Goal: an elastic constant C44 of 138.94 GPa, within 5.00 GPa, among 11 crystals of space group P4_2/mnm that contain oxygen. The elastic constant C44 comes from MACE-MPA-0 calculations in MACE 0.3.16, one candidate at a time. Below, the candidates are listed with their mean nearest-neighbour distance, taken from earlier calculations.

```
candidate  mean nearest-neighbour distance (Å)
TiO2                                     1.960
CaTa2O6                                  2.036
CdBi2O6                                  2.172
Al2TeO6                                  1.914
Ni2TeO6                                  1.951
Cs3PtO2                                  2.473
GeO2                                     1.899
MoO2                                     2.016
HfO2                                     2.097
K3PtO2                                   2.330
SnO2                                     2.086
```

The choice is guided by earlier results for crystals of space group P4_2/mnm that contain oxygen. In these, crystals with a larger mean nearest-neighbour distance mostly have a lower elastic constant C44.

1. I start with Al2TeO6, which gives 128.77 GPa.
2. That is too low, so the next candidate should have a smaller mean nearest-neighbour distance: GeO2, with 1.899 Å. It gives 138.60 GPa.

With this, the crystal that meets the target of 138.94 GPa is found, and the search ends.